Which strain along [001] under uniaxial stress gives Ni3PtSiGe3 (Pm) a volume per atom of 14.14 Å³, within 0.01 Å³? Runs with PBE in VASP 6.6.1 are carried out until this is settled. Only the settings -2.4, -1.6, -0.8 and 0 % can be used in the calculations.

Starting at 0 %, the value comes out as 14.18 Å³.

The value obtained so far is too high. Since stretching a crystal usually gives it more volume, the next run uses -0.8 %, which gives 14.14 Å³. This agrees with the target of 14.14 Å³ within the tolerance, which concludes the search after two runs.